## Reaching a set density in Sn (I4_1/amd) by adjusting the biaxial strain in the (100) plane

For Sn (I4_1/amd), the biaxial strain in the (100) plane is varied until the density reaches 7.184 g/cm³ within 0.010 g/cm³. Each run is an r2SCAN calculation in the unnamed code. No values are stored for settings other than -0.8, 0, +0.8 and +1.6 %.

First, at 0 %: 7.150 g/cm³.

The value so far is too low. Since stretching a crystal usually lowers its density, the next run uses -0.8 %, which gives 7.208 g/cm³.

Although the target of 7.184 g/cm³ lies between the results for -0.8 % and 0 %, no available setting reaches it within the tolerance. These two settings are neighbours. The closest result belongs to -0.8 %, at 7.208 g/cm³, and interpolating linearly gives about -0.47 % for the target.